The aim was to find the biaxial strain in the (0001) plane for which the in-plane stress of Al3Pt2 (P-3m1) equals 4.00 GPa within 0.90 GPa. All runs used PBEsol in the unnamed plane-wave code. Calculations are available only at the following settings: -3, -1.5, +1.5 and +3 %.

We began at −1.5 %, which yields −4.42 GPa. Because more stretching needs more tensile stress, a value that is too low indicates on which side the target lies. The next run was therefore made at +3 % and yielded 8.52 GPa. The straight line through the last two points meets the target at roughly +1.4 %. We therefore ran +1.5 %, the nearest available setting, and obtained 4.48 GPa. The result is within the tolerance, so no further runs were required.